We seek a crystal with a density of 17.3 g/cm³, within 0.5 g/cm³, among 11 crystals of space group Pmm2. Each candidate is calculated in turn with PBEsol, using the unnamed plane-wave code. The following table gives the known mean atomic mass of each candidate.

```
candidate,mean atomic mass (u)
HfRu3,120.42
IrAs,133.57
SrRu3,97.71
SrCo3,66.10
W3O,141.88
BaTe,132.47
CoW3,152.61
BaS,84.70
TiAl3,32.20
Lu3Si,138.25
Zr6O11,42.55
```

The choice among candidates rests on a trend seen earlier for crystals of space group Pmm2. There, a higher density mostly accompanies a higher mean atomic mass. BaTe is calculated first. The result is 6.1 g/cm³. Since the result is too low, a candidate with a higher mean atomic mass is chosen. CoW3 has a mean atomic mass of 152.61 u and gives 17.6 g/cm³. This crystal meets the target of 17.3 g/cm³ within the tolerance. Two runs were needed in total.